Crystals of two elements screened by volume per atom

We seek, among 14 crystals of two elements, one whose volume per atom is 14.86 Å³ within 0.80 Å³, calculating the volume per atom of one candidate at a time with PBE in VASP.

The table gives the known mean atomic mass of each candidate.

| candidate | mean atomic mass (u) |
|---|---|
| Ga2O (P4/mmm) | 52 |
| Be7Te (Pm-3m) | 24 |
| LuTa2 (P6/mmm) | 179 |
| Ge3Se (I4/mmm) | 74 |
| CeTe2 (P4/nmm) | 132 |
| OsH2 (P1) | 64 |
| CdS (P6_3mc) | 72 |
| SiO2 (Pbcn) | 20 |
| BeH2 (Immm) | 4 |
| Ta3P4 (I4/mmm) | 95 |
| BiP (P4/mmm) | 120 |
| HfN2 (cubic Laves) | 69 |
| LiH3 (P6/mmm) | 2 |
| GdN (zinc blende) | 86 |

The choice is guided by earlier results for crystals of two elements, in which those with a higher mean atomic mass mostly also have a larger volume per atom. First, OsH2. Result: 10.80 Å³. Below the target, so the choice moves to a higher mean atomic mass. Ta3P4 (95 u) gives 15.12 Å³. This meets the target of 14.86 Å³, so the search ends with this crystal.